Among 14 films with (10-10) faces that contain nickel, which one has a work function of 4.68 eV, within 0.04 eV? We calculate the work function one candidate at a time with PBEsol in VASP. From earlier calculations we already know the mean nearest-neighbour distance of each candidate, which is listed here:

| candidate | crystal structure | film | mean nearest-neighbour distance (Å) |
|---|---|---|---|
| NiCu(10-10) | R-3m | 4.3 Å | 2.367 |
| NiTe(10-10) | – | 14 Å, Te at the surface | 2.580 |
| FeNi(10-10) | R-3m | 4.3 Å | 2.374 |
| NiTe2(10-10) | CdI2 type | 10.0 Å | 2.504 |
| Ni2P(10-10) | P-62m | 10.1 Å | 2.202 |
| Ni3Te2S(10-10) | – | 10 Å, S at the surface | 2.507 |
| NiCuSb2(10-10) | P-3m1 | 14.0 Å | 2.527 |
| NiPt(10-10) | R-3m | 5.4 Å | 2.498 |
| CoNi2O3(10-10) | P-3m1 | 5.0 Å | 1.817 |
| Al2In3Ni5(10-10) | – | 8 Å, Al at the surface | 2.514 |
| In3Ni2(10-10) | P-3m1 | 3.8 Å | 2.479 |
| Mg4NiO5(10-10) | – | 14 Å, Ni at the surface | 1.921 |
| CoNiS2(10-10) | P-3m1 | 5.8 Å | 2.225 |
| ZnNiTe2(10-10) | P-3m1 | 3.7 Å | 2.588 |

For films with (10-10) faces that contain nickel, earlier results show that the mean nearest-neighbour distance and the work function mostly move in opposite directions, with a larger mean nearest-neighbour distance going along with a smaller work function, and that guides the search. Beginning with CoNi2O3(10-10), we get a work function of 5.76 eV. The result is too high, so a crystal with a larger mean nearest-neighbour distance comes next: FeNi(10-10), with a mean nearest-neighbour distance of 2.374 Å. It gives 4.71 eV. That settles it: this crystal is the one we were looking for.